Using the unnamed code with PBE, we look for the biaxial strain in the plane normal to [001] at which the band gap of BP (P4_2/mnm) comes to 0.17 eV, to within 0.02 eV. At settings other than -3.82, -3.3, -1.68 and 0 %, no runs can be done.

First run: 0 %, giving 0.47 eV. Starting from an extreme setting gave a value that was too high. That leaves settings on one side only, and -3.3 % comes next, with a result of 0.20 eV. Following a straight line through the last two runs leads to about -3.67 %. At -3.82 %, nearest to that, the result is 0.16 eV. The target of 0.17 eV is met within the tolerance, and the search is complete after three runs.

Below, the runs appear in the sequence in which they were carried out.

```
strain (%),band gap (eV)
0,0.47
-3.3,0.20
-3.82,0.16
```